The target here is a minimum direct gap of 7.94 eV for BN (wurtzite), accepted within 0.02 eV. Runs at different values of the isotropic strain are calculated with LDA in the unnamed code until one meets it. No run can be made at settings other than 0, +0.6, +1.2, +1.8, +2.4 and +3 %.

The starting point is 0 %, and the result there is 8.28 eV.

With the first run at the edge of the available settings already too high, the search can only continue in one direction. It proceeds to +1.2 %, where the result is 8.12 eV.

A linear estimate from the last two results places the target near +2.55 %. The next run is therefore at +2.4 %, the closest setting available, and it gives 7.95 eV.

This value matches 7.94 eV within the tolerance, which ends the search.

The runs discussed so far appear below, listed in the order in which they were made.

```
strain (%)  minimum direct gap (eV)
0                              8.28
1.2                            8.12
2.4                            7.95
```